# On locating a prescribed band gap among crystals that contain sulfur

The aim is to identify, among 10 crystals that contain sulfur, one with a band gap of 1.42 eV within 0.06 eV. The candidates are calculated one after the other with PBE+D3(BJ) in VASP 6.6.1. The crystal structures had been relaxed beforehand with PBEsol.

Values of the mean atomic mass, known beforehand for every candidate, are collected in the following table.

```
candidate    structure  mean atomic mass (u)
MgZn3TeS3         P3m1                    56
Zn5Se4S            R3m                    67
Cd5TeS4            R3m                    82
HgPbTeS           P3m1                   142
CdHgTeS           P3m1                   118
LiCuS2            Pnnm                    34
Cu5TeS4             Cm                    57
Li3AlGa2SO5         P1                    25
NaLiS2            P3m1                    24
Cd2SeS           P-4m2                    84
```

In earlier results for crystals that contain sulfur, the band gap mostly falls as the mean atomic mass rises, a higher mean atomic mass going with a smaller band gap. This trend guides the selection.

The search begins with Li3AlGa2SO5, and its band gap is found to be 3.19 eV.

A crystal with a higher mean atomic mass is needed because the last value is too high. The choice falls on Cd2SeS (mean atomic mass 84 u), which gives 0.82 eV.

A straight line through the last two points meets the target at a mean atomic mass of about 69 u. The candidate nearest to this among those left is Zn5Se4S (67 u), which gives 1.41 eV.

With this, the crystal that was sought has been found.